We want the share of Ta replaced by Nb at which Ta2O5 (Pbam) has a band gap of 2.685 eV, to within 0.020 eV. The runs below use PBE in VASP 6.6.1. Keep in mind that the calculations are available at 0, 25, 50, 75 and 100 % and at no other settings.

Run 1 is at 100 % and yields 2.480 eV. Starting from an extreme setting, the first result was too low. Settings on that side are exhausted by definition, so we move inward to 50 %. The result there is 2.697 eV. This is acceptably close to the target of 2.685 eV, so the search is complete. An interpolation between the runs places an exact 2.685 eV at about 52.8 %.